**Determination of the thickness of a film with (110) faces that yields a target mean nearest-neighbour distance in InP (zinc blende)**

Using MACE at the MACE-MPA-0 level, we search for the thickness of a film with (110) faces at which the mean nearest-neighbour distance of InP (zinc blende) equals 2.5074 Å within 0.0030 Å. In the present work, only the settings 4.2, 10.4, 16.6 and 22.8 Å were accessible to calculation.

A first calculation is made at 16.6 Å, giving 2.5589 Å.

The value lies above the target. To establish the direction of change, a second run at 22.8 Å is made, giving 2.5669 Å.

The last step went in the wrong direction, so the next run is made on the other side, at 4.2 Å. It gives 2.5082 Å.

With this result inside the tolerance, the search is complete after three runs in total.